This search concerned the strain along [0001] under uniaxial stress needed for K4TaSbO6 (P3) to reach a density of 4.495 g/cm³, within 0.009 g/cm³. The density was calculated with PBE, using the unnamed plane-wave code. The calculations were restricted to the settings -4.5, -3, -1.5 and 0 %, and no other values were accessible.

The search began at 0 %, which gave 4.303 g/cm³. Because stretching a crystal usually lowers its density, and the value obtained so far was too low, the appropriate next setting was -1.5 %. It gave 4.366 g/cm³. A straight line through the last two runs reached the target at about -4.6 %. The nearest available setting was -4.5 %, which gave 4.492 g/cm³. Since this fell within the tolerance, the search stopped after three runs.